The task is to find which of 13 films with (100) faces has a surface energy of 0.93 J/m², within 0.08 J/m². The surface energy is calculated for one candidate at a time with r2SCAN in GPAW 26.7.0.

The following table lists the mean nearest-neighbour distance for each candidate, taken from earlier calculations.

```
candidate	crystal structure	film	mean nearest-neighbour distance (Å)
ZrBN2Cl(100)	I-4m2	5.9 Å	1.7413
Al2BAsP2(100)	Imm2	3.7 Å	2.0591
Al3As2P(100)	I-4m2	10.0 Å	2.3942
Cd2SeS(100)	Pmn2_1	6.3 Å	2.5179
NaAlGe(100)	P4/nmm	6.2 Å	2.7350
AlIn2As3(100)	I-4m2	8.4 Å	2.5364
InCl(100)	Cmcm	6.4 Å	2.7408
Cd3Se2S(100)	I-4m2	8.6 Å	2.5496
Ti2SiGe(100)	Pmn2_1	9.2 Å	2.4978
Tl2CdGeTe4(100)	I-42m	4.2 Å	2.8750
RuB2(100)	Pmmn	7.1 Å	1.8803
Cd2TeSe(100)	P4/nmm	4.2 Å	2.6802
CoP(100)	Pnma	10.0 Å	2.1792
```

The choice of candidate follows a trend from earlier results for films with (100) faces: where the mean nearest-neighbour distance is larger, the surface energy is mostly lower. Calculation of Tl2CdGeTe4(100) comes first and gives 0.23 J/m². With the value too low, AlIn2As3(100) follows, with a smaller mean nearest-neighbour distance of 2.5364 Å. It yields 0.65 J/m². A straight line through the last two results puts the target at a mean nearest-neighbour distance of about 2.3107 Å. Of the remaining candidates, Al3As2P(100) comes nearest, at 2.3942 Å, and gives 0.91 J/m². With this value inside the tolerance, the crystal is the one sought, and the workflow finishes after three runs.